# Locating a target minimum direct gap among crystals that contain aluminium

To find a crystal among 11 crystals that contain aluminium whose minimum direct gap is 1.7 eV, within 0.2 eV, we run HSE06 calculations in VASP for one candidate at a time. Before these calculations, all structures were relaxed with PBE.

The mean atomic mass of each candidate is already known and is listed below.

```
candidate   structure  mean atomic mass (u)
AlBSbP           P3m1                  47.6
YSc2AlO6           R3                  30.2
Sc2AlGaS6          R3                  37.9
Sc3AlO6            R3                  25.8
YAl3N4           P3m1                  28.2
Sc3Al2GaN6         R3                  28.5
YAlSi2O7           C2                  25.8
ScAl2InN4        P2/m                  33.7
AlSb         wurtzite                  74.4
Al3AsP2         I-4m2                  36.3
LuScAl2O6       P-3m1                  37.0
```

Since earlier results for crystals that contain aluminium show that a higher mean atomic mass mostly goes with a smaller minimum direct gap, this trend serves as a guide in the search.

The first candidate is Sc3AlO6, and its minimum direct gap comes out as 6.3 eV.

This is too high, so we turn to a crystal with a higher mean atomic mass: AlBSbP, with 47.6 u. It gives 1.8 eV.

The result agrees with 1.7 eV within the tolerance, so this is the crystal that was sought.